We search for the share of O replaced by S that brings the formation energy of W2MoO9 (Cmmm) to -2.080 eV/atom ± 0.100 eV/atom. All runs use PBE in CP2K. Runs are possible only at 0, 33.3, 66.7, 88.9 and 100 %.

A first calculation at 100 % yields -0.091 eV/atom.

The first run used a setting at one end of the range. Its result was too high. Only settings on one side remain, so the next run uses 88.9 %. It gives -0.131 eV/atom.

The last step went the right way but not far enough. The next run is at 33.3 %. It gives -1.184 eV/atom.

We go further in the same direction, to 0 %. The result is -2.061 eV/atom.

This is within the tolerance, so the search ends.